Among 15 crystals of space group P-3m1, a crystal with an effective electron mass of 0.290 mₑ, within 0.010 mₑ, was sought. Candidates were calculated one after another with LDA in GPAW. Before the search, the minimum direct gap of every candidate was available from earlier work, and these values were tabulated as follows.

```
candidate	minimum direct gap (eV)
MoTeSe	1.3
CaMg2Sb2	1.4
Sr3Ti2SnO9	2.8
WSeS	1.8
Lu2Ge2O5	0.8
GaInSe2	0.4
CaAl2C2	1.9
Sc2Se3	1.7
Y2Se3	1.4
CaZn2P2	1.0
Mg4ZnHgO6	1.3
Cs2PtC2	1.2
Mg2ZnO3	3.4
Rb2PtC2	1.1
Ba2SnS3	1.5
```

For crystals of space group P-3m1, a larger minimum direct gap had mostly coincided with a larger effective electron mass in earlier results, so candidates were selected with this in mind.

Starting with WSeS, the effective electron mass was found to be 0.471 mₑ. The result was too high. A candidate with a smaller minimum direct gap was therefore chosen, Cs2PtC2 at 1.2 eV, and it gave 0.296 mₑ. This was the crystal that had been sought, and the search ended there.